Which of 8 crystals that contain titanium has a formation energy of −2.28 eV/atom, within 0.05 eV/atom? We calculate the formation energy one candidate at a time with PBEsol in VASP 6.6.1.

From earlier calculations, the mean nearest-neighbour distance of every candidate is already known:

| candidate | mean nearest-neighbour distance (Å) |
|---|---|
| SrTiZn4Sb4 (P2/m) | 2.7650 |
| Zr3HfTi2N6 (P-3m1) | 2.1946 |
| TiNiGe (Pnma) | 2.4244 |
| Ti6AlSiC4 (P-6m2) | 2.2020 |
| Ti5AlSiC3 (R3m) | 2.2255 |
| Cs2TiAg2Te4 (P4_2/mcm) | 2.9297 |
| TiAl3CuPt (Amm2) | 2.6720 |
| TiSiSn2O8 (P-1) | 1.8746 |

Guiding the search is a trend seen earlier in crystals that contain titanium, whose members with a larger mean nearest-neighbour distance mostly show a higher formation energy.

For Ti5AlSiC3, the first candidate, the result is −0.86 eV/atom.

With the result too high, we turn to TiSiSn2O8, which has a smaller mean nearest-neighbour distance (1.8746 Å). Result: −2.31 eV/atom.

The search is therefore over: this crystal meets −2.28 eV/atom.